This section seeks the biaxial strain in the (001) plane that brings the density of WO3 (ReO3 type) to 6.668 g/cm³ within 0.010 g/cm³, using a series of r2SCAN calculations in VASP. The set of settings at which calculations were possible is limited to 0, +0.8, +1.6 and +2.4 %.

The first calculation, at 0 %, gives 6.973 g/cm³.

The search has so far produced a value that is too high. As stretching a crystal usually lowers its density, the next run is made at +0.8 %, which returns 6.871 g/cm³.

A straight line through the preceding two runs meets the target at approximately +2.39 %. Since +2.4 % is the nearest setting available, the calculation is made there, giving 6.674 g/cm³.

Since this agrees with the target of 6.668 g/cm³ to within the tolerance, the search concludes after three runs.